**Mean nearest-neighbour distance of Ta2PdSe4S2 (C2/m) and the biaxial strain in the (010) plane required for a given value**

The mean nearest-neighbour distance of Ta2PdSe4S2 (C2/m) is to be brought to 2.4728 Å, within 0.0008 Å, by adjusting the biaxial strain in the (010) plane. Each run is a PBE+D3(BJ) calculation in GPAW 26.7.0. Results can be obtained at -1, 0, +1 and +2 % and at no other setting.

The search begins at 0 %, which gives 2.4679 Å. The search has so far produced a value that is too low. Because stretching a crystal usually moves its atoms apart, it proceeds to +2 %, where the result is 2.4782 Å. A straight line through the last two runs reaches the target at about +1.0 %. The nearest available setting, +1 %, gives 2.4731 Å. This falls within the tolerance of the target, so the search ends.